### A target band gap among crystals that contain gallium

Using PBE in VASP 6.6.1, we calculate the band gap of 9 crystals that contain gallium one after the other until one of them comes within 0.05 eV of 0.89 eV. Before these calculations, the structures were relaxed with a different method, PBEsol. Below are the candidates together with their known mean atomic mass.

| candidate | structure | mean atomic mass (u) |
|---|---|---|
| Al3Ga3Au2 | P-4m2 | 86 |
| GaAuTe2 | R3m | 130 |
| GaN | zinc blende | 42 |
| GaInAsN | P3m1 | 68 |
| Sc4GaN5 | C2/m | 32 |
| GaIn3AsN3 | P3m1 | 66 |
| YScTa2Ga4As4 | C222 | 90 |
| GaAgTe2 | I-42d | 108 |
| Y3ScGa4In4N12 | P3m1 | 51 |

In crystals that contain gallium, as earlier results show, the band gap mostly decreases as the mean atomic mass becomes higher. This served as our guide in the search.

For GaIn3AsN3, the first candidate, the calculated band gap is 0.00 eV. The last result falls short, so we go to GaN, where the mean atomic mass is lower (42 u). The calculation gives 1.76 eV. A straight-line estimate through the latest two results gives a mean atomic mass of about 54 u. Of the candidates not yet calculated, Y3ScGa4In4N12 lies nearest, at 51 u, and yields 1.28 eV. After three runs, the search ends without a match. The results so far and the rule that guided the search both point to a wanted crystal with a mean atomic mass between 51 u and 66 u, but none of the candidates not yet tried falls in that range. The closest result was that of Y3ScGa4In4N12, at 1.28 eV.